Calculations with SevenNet-l3i5 in SevenNet 0.13.0 were run to find the biaxial strain in the (001) plane that brought the density of CaMnF4 (I4/mcm) to 3.43 g/cm³ within 0.01 g/cm³. The available runs covered -2.4, -1.2, 0, +1.2 and +2.4 %, and nothing in between or beyond.

Run one was done at 0 % and gave 3.55 g/cm³. Because stretching a crystal usually lowers its density, and because the value so far was too high, the search continued with +1.2 %. This run gave 3.49 g/cm³. A linear estimate from the last two results put the target at about +2.4 %. The run was made at +2.4 %, the closest setting, and gave 3.43 g/cm³. The tolerance was met, and the search ended here.